This search goes through 11 films with (110) faces that contain sulfur to find one with an electron affinity of 3.836 eV, within 0.100 eV. Candidates are calculated one by one with PBE, using SIESTA. Earlier calculations give the band gap of each candidate, as listed below.

```
candidate      crystal structure                     film  band gap (eV)
Zn5Se2S3(110)                  –  10 Å, Se at the surface          2.154
Cd7Se2S5(110)                  –  15 Å, Se at the surface          1.431
Cd7Te2S5(110)                  –  15 Å, Te at the surface          0.872
Pb2TeS(110)               P4/mmm                    6.3 Å          0.997
Na2S(110)           antifluorite                    9.3 Å          2.322
SnPb2S3(110)              I4/mmm                    8.9 Å          0.751
AgGaS2(110)                I-42d                    8.2 Å          1.746
TiSnS4(110)                 Imma                    5.1 Å          0.550
CaS(110)               rock salt                   10.0 Å          1.942
HfSnS4(110)                    –    8 Å, S at the surface          0.738
ZnS(110)             zinc blende                   11.6 Å          2.499
```

The choice is guided by earlier results for films with (110) faces that contain sulfur. In these, the crystals with a larger band gap mostly have a smaller electron affinity. Starting with HfSnS4(110), we obtain 5.343 eV. This is too high, so the next candidate should have a larger band gap. We take CaS(110), whose band gap is 1.942 eV. It gives 2.123 eV. Linear estimate: a band gap of about 1.301 eV. Nearest candidate left: Cd7Se2S5(110), with 1.431 eV. Result: 4.369 eV. Linear estimate from the last two results: band gap about 1.552 eV. The nearest remaining candidate, AgGaS2(110) at 1.746 eV, gives 4.173 eV. The search ends here without a match. From the results so far and the rule that guided the search, the wanted crystal should have a band gap between 1.746 eV and 1.942 eV. None of the untried candidates falls in that range. The closest result was that of AgGaS2(110), at 4.173 eV.